The defect formation energy of sulfur interstitials in crystals that contain sulfur: a search for a target value

The task is to find, among 8 sulfur interstitials in crystals that contain sulfur, one whose defect formation energy equals 1.857 eV within 0.070 eV. Calculations with SevenNet-l3i5 in SevenNet 0.13.0 are done one candidate at a time.

For each candidate, the maximum shift of a host atom has already been calculated. We collect these values here.

| candidate | crystal structure | defect | max. shift of a host atom (Å) |
|---|---|---|---|
| Zn2BeCdS4 | P3m1 | S interstitial, cell of 33 atoms | 1.03 |
| KCrP2S7 | C2 | S interstitial, cell of 34 atoms | 1.24 |
| Cr2FeS4 | spinel | S interstitial, cell of 29 atoms | 1.30 |
| NaBiS2 | R-3m | S interstitial, cell of 29 atoms | 0.90 |
| Na2S | antifluorite | S interstitial, cell of 49 atoms | 1.03 |
| Al2S3 | R-3c | S interstitial, cell of 31 atoms | 1.01 |
| Nb4VS8 | P6_3/mmc | S interstitial, cell of 27 atoms | 0.42 |
| Zn2SeS | R3m | S interstitial, cell of 29 atoms | 1.05 |

Among sulfur interstitials in crystals that contain sulfur, a larger maximum shift of a host atom mostly goes with a lower defect formation energy. We use this to guide the search.

1. The starting candidate is the S interstitial in KCrP2S7. The value obtained is 0.631 eV.
2. The result lies below the target. We therefore turn to a crystal with a smaller maximum shift of a host atom: the S interstitial in NaBiS2, at 0.90 Å. Its value is 1.144 eV.
3. A linear estimate from the last two results points to a maximum shift of a host atom near 0.43 Å. The closest candidate left is the S interstitial in Nb4VS8, with 0.42 Å. Its value is 2.285 eV.

This search closes without a result after three runs. Its guiding rule and the values found so far point to a maximum shift of a host atom above 0.42 Å and below 0.90 Å. No candidate left untried lies in that window. The best approach was 2.285 eV, for the S interstitial in Nb4VS8.